Tuning the density of Y6AlPbC2 (P4/mmm) by biaxial strain in the (001) plane

The aim was to find the biaxial strain in the (001) plane at which the density of Y6AlPbC2 (P4/mmm) reached 6.24 g/cm³, within 0.02 g/cm³. This was done with LDA calculations in Quantum ESPRESSO 7.5. Only the settings -3, -2, -1 and 0 % were available for the runs.

Starting at -2 %, the first result was 6.13 g/cm³.

The value so far was too low. Since stretching a crystal usually lowers its density, the next run used -3 %, which gave 6.24 g/cm³. Since this fell within the tolerance, the search stopped after two runs.